Candidates for a given maximum zone-centre phonon frequency without LO shift from crystals that contain titanium

The question is which of 11 crystals that contain titanium has a maximum zone-centre phonon frequency without LO shift of 283.91 cm⁻¹, within 20.00 cm⁻¹. The maximum zone-centre phonon frequency without LO shift is calculated one candidate at a time with PET-OMAD-S in UPET.

For every candidate, the mean atomic mass is known in advance. It is listed below.

```
candidate   structure  mean atomic mass (u)
Ti2NbW3C6        C2/m                  67.7
TiWO5            I4mm                  44.5
Ti2GaCu        P4/mmm                  57.3
Ti2Ir          I4/mcm                  96.0
Ti2TaAl5       P4/mmm                  51.4
Ti5Nb           P-62m                  55.4
TiAlGa         I4_1md                  48.2
Ti2Nb3CN4        Immm                  44.2
TiIr3      Cu3Au type                 156.1
Ti3P2Te3        P-62m                  73.5
Ti2SiC           Imm2                  34.0
```

The choice of candidates follows a trend seen in earlier results for crystals that contain titanium. In these, a higher mean atomic mass usually comes with a lower maximum zone-centre phonon frequency without LO shift.

The calculation for Ti2NbW3C6 comes first. It yields 704.66 cm⁻¹. Too high, so we move to a higher mean atomic mass. The candidate is Ti2Ir, at 96.0 u. The calculation yields 254.43 cm⁻¹. Too low, so we move to a lower mean atomic mass. The candidate is Ti3P2Te3, at 73.5 u. The calculation yields 294.50 cm⁻¹. The tolerance is met by this crystal. The search took three runs in total.